# A crystal with a given Fermi velocity among crystals that contain indium

Which of 10 crystals that contain indium has a Fermi velocity of 5.59 ×10⁵ m/s, within 0.30 ×10⁵ m/s? The Fermi velocity is calculated with revTPSS in VASP 6.6.1, one candidate at a time. Before these calculations, all structures were relaxed with a different method, PBE. The table below lists the mean atomic mass of every candidate, known beforehand.

| candidate | mean atomic mass (u) |
|---|---|
| InFe2Co (P4/mmm) | 71.4 |
| AlInBi2 (Pmmm) | 139.9 |
| InTlSeS (P4/mmm) | 107.6 |
| Zn3In (Pmm2) | 77.7 |
| InBBiP (Pmm2) | 91.4 |
| NaInO (P4/mmm) | 51.3 |
| InCoCu2 (P4/mmm) | 75.2 |
| VInSnC (P3m1) | 74.1 |
| In2CO (R-3m) | 64.4 |
| InAlSb2 (Pmm2) | 96.3 |

Guide for the search: in earlier results for crystals that contain indium, a higher mean atomic mass mostly came with a higher Fermi velocity. First comes InBBiP, whose Fermi velocity is 6.78 ×10⁵ m/s. Above the target: the next choice is Zn3In, with a lower mean atomic mass of 77.7 u, giving 11.46 ×10⁵ m/s. The result for Zn3In moved away from the target, against the rule of thumb. So the mean atomic mass is not all that counts, and the search goes on. Since the value lay above the target, the next candidate was NaInO, which has a lower mean atomic mass of 51.3 u, and its calculation returned 5.42 ×10⁵ m/s. The search ends with NaInO, whose value of 5.42 ×10⁵ m/s meets the target of 5.59 ×10⁵ m/s.